Goal: the pressure at which the density of Ba2SnPbO6 (P4/mmm) reaches 7.87 g/cm³, within 0.03 g/cm³. Calculations with PBEsol in VASP answer this. At present, runs can be done only at 0, 2.5, 5 and 10 GPa.

The first run, at 0 GPa, gives 7.72 g/cm³. So far the result is too low, and pressure raises the density. The search therefore moves to 2.5 GPa, giving 7.87 g/cm³. This is close enough to the target, and the search ends after two runs.